# A prescribed density for Cd5HgSe3S3 (Cm) and the biaxial strain in the (001) plane required to reach it

The biaxial strain in the (001) plane at which the density of Cd5HgSe3S3 (Cm) attains 5.66 g/cm³, to within 0.01 g/cm³, is to be determined. For this purpose, calculations are carried out with PBEsol using VASP. The settings open to calculation are restricted to 0, +1, +2 and +3 %.

The starting point is 0 %, for which 5.70 g/cm³ is found.

The value obtained so far is too high. Since stretching a crystal usually lowers its density, the next run is made at +2 %, which gives 5.62 g/cm³.

From a straight line through the two most recent results, the target is expected at about +1.0 %. At +1 %, the closest setting available, 5.66 g/cm³ is obtained.

With this result the target of 5.66 g/cm³ is reached within the tolerance, and the search is ended.